Sought is the crystal among 14 crystals of space group Pm with a maximum atomic spin moment of 3.7 μB, within 0.1 μB. The maximum atomic spin moment is calculated one candidate at a time with PBEsol in Quantum ESPRESSO 7.5. The table below lists the mean nearest-neighbour distance of every candidate, as obtained in earlier calculations.

| candidate | mean nearest-neighbour distance (Å) |
|---|---|
| MnCo2Pd5 | 2.5778 |
| NbVRu2O8 | 1.9163 |
| Mn4S5O3 | 2.0532 |
| MnFe3NiPd | 2.4118 |
| MnFe5Co2NiPt | 2.4288 |
| HfTiWMoO8 | 1.9751 |
| NbVIr2O8 | 1.9414 |
| FeCo2Pd5 | 2.5641 |
| NiPt2RuSi4 | 2.3785 |
| MnCrB7C | 1.7614 |
| V2CoPtSi4 | 2.3735 |
| Mg2Cd3Co3O8 | 1.9847 |
| Fe3CoB4 | 1.9488 |
| ZrHfTiNbO8 | 2.0229 |

The choice is guided by a trend seen in earlier results for crystals of space group Pm: the mean nearest-neighbour distance and the maximum atomic spin moment mostly rise together.

First, MnCrB7C is calculated. Its maximum atomic spin moment is 0.5 μB. The result is too low. FeCo2Pd5, whose mean nearest-neighbour distance is larger at 2.5641 Å, follows and gives 3.0 μB. Since the value is too low, MnCo2Pd5 is calculated next for its larger mean nearest-neighbour distance of 2.5778 Å. The result is 3.6 μB. The crystal sought is thus identified after three runs.